Which pressure gives NaN3 (C2/m) a lattice parameter b of 3.4788 Å, to a tolerance of 0.0100 Å? Runs with PET-OMat-S in UPET settle the question. Calculations are available at the following settings only: 0, 1.5, 3, 4.5 and 6 GPa.

Starting at 0 GPa, one obtains 3.6924 Å. It is known that pressure usually shortens the lattice parameters. With the current value too high, the appropriate next setting is therefore 3 GPa, giving 3.5787 Å. Linear estimation from the last two runs suggests 5.6 GPa. Taking the nearest available setting, 6 GPa, one obtains 3.4809 Å. That result lies within the tolerance, and the search is complete.